**Matching a target work function within films that contain silicon**

Target: a work function of 3.853 eV, within 0.070 eV. Candidates: 12 films that contain silicon. I calculate them one by one with PBE, in VASP.

Known mean nearest-neighbour distances of the candidates, from earlier calculations:

```
candidate        crystal structure                    film  mean nearest-neighbour distance (Å)
NiSi2(111)                fluorite                   6.3 Å                               2.3276
HfPdSi(001)                   Pnma                  15.2 Å                               2.5733
SiSnC2(11-20)                 P3m1                   5.0 Å                               1.9049
RuSi(110)                CsCl type                  10.4 Å                               2.4937
BaCa2Si3(100)                    –  8 Å, Ca at the surface                               2.8237
Zr2AlSi(010)                     –  8 Å, Al at the surface                               2.6231
CoNiSi(110)           half-Heusler                   5.7 Å                               2.2883
CaMnSi(100)                 P4/nmm                   5.9 Å                               2.5643
Co2NiSi6(11-20)              P-3m1                   7.6 Å                               2.3137
YPt2Si2(100)                P4/nmm                   8.4 Å                               2.5324
Sr2Si(010)                    Pnma                   7.7 Å                               3.0591
TiCoMo2Si2(110)                  –  8 Å, Ti at the surface                               2.3828
```

Earlier results for films that contain silicon show that those with a larger mean nearest-neighbour distance mostly have a smaller work function. I use this to choose candidates. Starting with NiSi2(111): 4.562 eV. That is above the target. Next is HfPdSi(001), with a larger mean nearest-neighbour distance of 2.5733 Å. Result: 3.824 eV. This crystal meets the target. Done after two runs.